### Which share of Nb replaced by Ta sets the density of KNbS3 (R3m) to a given value

The aim is the share of Nb replaced by Ta at which KNbS3 (R3m) has a density of 3.22 g/cm³ (tolerance 0.07 g/cm³). Runs were done with PET-MAD-S 1.6 in UPET 0.3.1. There are no runs outside 0, 25, 75 and 100 %, so intermediate settings cannot be checked.

The initial calculation at 25 % gives 3.52 g/cm³. That is too high, and one run does not show which direction helps, so I ran 0 % as well: 3.18 g/cm³. This meets the target within the tolerance. Total: two runs.